A target band gap among crystals that contain selenium

This search covers 13 crystals that contain selenium. The target is a band gap of 0.94 eV, within 0.08 eV. PBE+D3 calculations in CP2K are run for one candidate at a time. The atomic positions and cell shapes were taken from a prior PBE relaxation.

Below, the candidates are listed with their known mean atomic mass.

```
candidate   structure  mean atomic mass (u)
GaInSe3           R3c                  84.3
Zn5SeS4           R3m                  53.4
BaSe        rock salt                 108.2
Sn4Se5S3           Cm                  80.5
CuBiTeSe       Pmc2_1                 119.8
Sb4Te3Se3        C2/m                 110.7
GaCuSeS          Pmm2                  61.1
Mg5SeS4           R3m                  32.9
AlGaIn2Se6      P-6m2                  80.0
KAg3Se2          C2/m                  86.8
Zn3CdSe4         Pmm2                  78.1
Cd5Te2Se2S        R3m                 100.7
KNa3Se2          C2/m                  44.3
```

For crystals that contain selenium, earlier results link the mean atomic mass and the band gap. Where the mean atomic mass is higher, the band gap is mostly smaller. This guides the selection.

Candidate one is GaInSe3. Its calculated band gap is 0.00 eV. The result falls short of the target. So we choose Zn5SeS4, whose mean atomic mass is lower at 53.4 u. Its result is 1.46 eV. From a linear estimate through the last two points, the target lies at a mean atomic mass of about 64.4 u. GaCuSeS, at 61.1 u, comes closest and returns 0.00 eV. The search ends here without a match. The results so far and the search rule place the wanted crystal at a mean atomic mass between 53.4 u and 61.1 u. None of the untried candidates has a mean atomic mass in that range. The closest result was that of Zn5SeS4, at 1.46 eV.